Searching crystals of four elements for a wanted minimum direct gap

Which of 13 crystals of four elements has a minimum direct gap of 2.285 eV, within 0.200 eV? To answer this, we run r2SCAN+rVV10 calculations in the unnamed plane-wave code, one candidate at a time. The following table shows the volume per atom of the candidates, which earlier calculations provide.

| candidate | volume per atom (Å³) |
|---|---|
| SbAs3Te3Se3 (Pm) | 27.415 |
| ZrTi2Pb3O9 (P-3m1) | 12.882 |
| Ga2Cu2Se3S (C2) | 20.686 |
| LaYGa2O6 (I-42m) | 11.229 |
| LuCuCl2F2 (P4mm) | 16.696 |
| KPb2BiO6 (I-42m) | 14.537 |
| Sn4Te2SeS (Pm) | 29.392 |
| GeSn2Se2S (P3m1) | 24.924 |
| Ba2NbAlO6 (Fm-3m) | 12.573 |
| WMo3Te7Se (P3m1) | 24.998 |
| ZrCdBr2O2 (P4mm) | 18.899 |
| MgZnSi2N4 (Pc) | 10.381 |
| Ti3SnPb2O9 (P-3m1) | 12.028 |

The choice follows a trend from earlier results. In crystals of four elements, the minimum direct gap is mostly smaller when the volume per atom is larger.

We start with LaYGa2O6, whose minimum direct gap comes out at 4.113 eV. Since the last value is too high, the next candidate is ZrCdBr2O2, with a larger volume per atom of 18.899 Å³. We obtain 2.104 eV. That is close enough to 2.285 eV, and the search ends with this crystal.